This entry tracks a search over share of N replaced by C for Li2MnN2 (P-3m1). The target is a maximum gap near the Fermi level of 0.604 eV within 0.030 eV, and each run uses r2SCAN+rVV10 in VASP 6.6.1. Before these calculations, all crystal structures had been relaxed with r2SCAN. Available settings for the runs: 0, 4.17, 6.25 and 12.5 %, and no others.

First run at 12.5 %: 0.533 eV.

Since the opening run already used the extreme setting and fell short, the search can only move one way from here. Running 6.25 % next: 0.613 eV.

This meets the tolerance. Search finished.